So, for SiGe2C (Cm), we're looking for the strain along [001] under uniaxial stress where the volume per atom comes out at 16.024 Å³, within 0.010 Å³. Each run is a PBEsol calculation in GPAW. Here the choice is fixed in advance: a run is possible at 0, +1.5, +3 and +4.5 % and at no other setting.

We start at +1.5 % and get 16.107 Å³.

We are too high at this point. The physics helps here: stretching a crystal usually gives it more volume. So we move to 0 %, and that gives 16.025 Å³.

Here the result is inside the tolerance, and the search is done after two runs.